At what biaxial strain in the (0001) plane is the density of BN (wurtzite) equal to 3.352 g/cm³, within 0.020 g/cm³? We answer with PBE+D4 runs in VASP. We may compute the crystal at -2.4, -1.2, 0, +1.2 and +2.4 % and at no other setting.

A first run at 0 % yields 3.501 g/cm³. With the value too high and given that stretching a crystal usually lowers its density, the search moves to +2.4 %. Result: 3.348 g/cm³. This is within the tolerance, and the search stops here, after two runs.